**Screening crystals with the rock-salt structure for a given density**

The aim is to find which of 15 crystals with the rock-salt structure has a density of 5.895 g/cm³, within 0.200 g/cm³. The density is calculated with PET-OMat-S in UPET, one candidate at a time. Before the search, the mean atomic mass of all candidates is known. The values are given below.

| candidate | mean atomic mass (u) |
|---|---|
| TbO | 87 |
| NiAs | 67 |
| ZnSe | 72 |
| ScN | 29 |
| YP | 60 |
| LaS | 85 |
| GaSe | 74 |
| RuSi | 65 |
| BeTe | 68 |
| ScSb | 83 |
| HfB | 95 |
| AsTe | 101 |
| NaF | 21 |
| SnP | 75 |
| SnTe | 123 |

Among crystals with the rock-salt structure, a higher mean atomic mass has mostly gone with a higher density in earlier results, and the search makes use of this.

The first calculation is made for ZnSe and yields 6.154 g/cm³.

The result lies above the target, so the search turns to BeTe, whose mean atomic mass of 68 u is lower. Its calculated value is 5.885 g/cm³.

That result is within the tolerance, so this is the crystal that was sought.